Finding a crystal with a given density among crystals that contain iridium

Among 10 crystals that contain iridium, the task is to identify a crystal whose density equals 10.5 g/cm³ within 0.3 g/cm³. Each candidate in turn is calculated with r2SCAN in the unnamed code.

The known values of the mean atomic mass for the candidates are collected in the following table.

```
candidate    structure  mean atomic mass (u)
CoNiIrRuSi8       P2/m                 52.97
AlGaIr2         P4/mmm                120.29
Hf2Al3Ir          R-3m                105.02
SrIr2PbO6       Pmn2_1                 77.53
Ir4SiGe          P-6m2                144.93
ZrIr6Si3Ge3      P-6m2                118.98
Al4CuIr           I422                 60.62
CoIrSi4         P4/mmm                 60.58
Sc4Zn2CuIr        R-3m                 70.79
AlCuIrRu          P4mm                 95.95
```

For crystals that contain iridium, it is known from earlier results that the mean atomic mass and the density mostly rise together: those with a higher mean atomic mass tend to have a higher density. This served as a guide in choosing.

The search begins with Ir4SiGe, for which the calculation gives 17.2 g/cm³. As this is above the target, the next candidate is AlCuIrRu, whose mean atomic mass of 95.95 u is lower. Its calculation yields 12.2 g/cm³. A straight line through the last two results puts the target at a mean atomic mass of about 79.30 u. Of the remaining candidates, SrIr2PbO6 comes nearest, with 77.53 u, and it gives 10.4 g/cm³. Since this lies within the tolerance, the crystal in question is the one sought, and the search stops after three runs.